We looked for the pressure that brings the density of Ti2CS2 (I4/mmm) to 4.00 g/cm³, with a tolerance of 0.02 g/cm³, using LDA in CP2K. Our choice was restricted to the settings we could actually run, which were 0, 2, 4, 6 and 8 GPa.

At 0 GPa, the result is 3.53 g/cm³. Our current value is too low. From physics we expect that pressure raises the density. Following that, we chose 2 GPa, and it gave 3.69 g/cm³. A linear estimate based on the last two runs gives about 5.9 GPa. We ran 6 GPa, as close to that as possible, and obtained 3.91 g/cm³. Drawing a straight line through the last two results puts the target near 7.6 GPa, so we ran the closest available setting, 8 GPa, and got 4.00 g/cm³. This meets the target of 4.00 g/cm³ within the tolerance, which ends the search.